At which pressure does the lattice parameter b of Sr2InCu3O7 (Pmmm) come to 3.8468 Å, within 0.0020 Å? Calculations with PBEsol in SIESTA 5.4.2 answer this. Runs can only be set up at the following settings: 0, 2, 4 and 8 GPa.

We start at 4 GPa and obtain 3.8342 Å. So far the result is too low, and it is known that pressure usually shortens the lattice parameters. The search therefore continues with 2 GPa and obtains 3.8463 Å. The target of 3.8468 Å is now met within the tolerance, and the search is complete.